A target minimum direct gap of 0.31 eV for Ga2SbAs (P-4m2), within 0.01 eV, is approached by varying the biaxial strain in the (001) plane, with each run computed using r2SCAN in the unnamed code. Calculations were restricted to -2.4, -1.2, 0 and +1.2 %.

The first run, at +1.2 %, gives 0.19 eV. The value from the first run at an extreme setting was found to be too low, which left settings on one side only. 0 % was taken next and gave 0.26 eV. A linear estimate from the last two runs places the target near -0.9 %, so the closest available setting, -1.2 %, is used next and yields 0.29 eV. The target is estimated at roughly -2.0 % by a straight line through the last two points. The calculation is performed at the nearest available setting, -2.4 %, giving 0.31 eV. This result is within the tolerance, so the search was concluded.